Screening crystals that contain phosphorus for a specified effective hole mass

Which of 12 crystals that contain phosphorus has an effective hole mass of 0.24 mₑ, within 0.02 mₑ? The effective hole mass is calculated with SCAN+rVV10 in VASP 6.6.1, one candidate at a time.

The band gap of each candidate, known from earlier calculations, is listed below.

```
candidate     structure  band gap (eV)
AlGaTlP3           P3m1            0.8
Al3CuP2Se2        P-4m2            1.2
AlGaPN           Pmc2_1            0.5
AlGaBP3            P3m1            1.3
Zn2SiSnP4           I-4            1.4
Mg2GeSnAs2P2         C2            1.4
CuAg2PS4            I-4            1.6
In3AsP2           I-4m2            0.6
Mg2GeSnP4           I-4            1.8
Al3AsP2           P-4m2            1.6
Ga4SbAs2P         P-42m            0.4
Al4SbAs2P         P-42m            0.9
```

The choice is guided by earlier results for crystals that contain phosphorus: a larger band gap usually comes with a larger effective hole mass.

Starting with Al3AsP2 gives an effective hole mass of 0.35 mₑ.

The value lies above the target, so Zn2SiSnP4 is chosen for its smaller band gap, 1.4 eV. It yields 0.25 mₑ.

This meets the target within the tolerance, so the search ends here with this crystal.